The target is a minimum direct gap of 3.2 eV, within 0.1 eV, and the candidates are 11 crystals that contain mercury. Calculations with GLLB-SC in GPAW are run for one of them at a time. Before these calculations, the structures had been relaxed with a different method, r2SCAN+D3(BJ).

Each candidate's mean atomic mass is known in advance. Here they are.

| candidate | mean atomic mass (u) |
|---|---|
| HgF (I4/mmm) | 110 |
| Hg2ICl (I4mm) | 141 |
| HgCl (I4/mmm) | 118 |
| Hg2TeO3 (Pma2) | 96 |
| HgI (I4/mmm) | 164 |
| HgBr (I4/mmm) | 140 |
| Hg3AsSe3SI (P6_3mc) | 119 |
| HgSnSe2 (R3m) | 119 |
| Hg3Bi2S2Cl8 (C2/m) | 91 |
| HgI2 (P4_2/nmc) | 151 |
| HgPbTe2 (R3m) | 166 |

Among crystals that contain mercury, a higher mean atomic mass has mostly gone with a smaller minimum direct gap in earlier results. We use this to decide which candidate to try.

Our first choice is Hg3Bi2S2Cl8. The result is 4.9 eV.

Too high. The next candidate, Hg3AsSe3SI, has a higher mean atomic mass of 119 u and gives 2.2 eV.

The straight line through the two most recent results meets the target at a mean atomic mass near 109 u. So HgF is next, at 110 u, and it gives 3.2 eV.

The search is complete after three runs, since this crystal meets the requirement.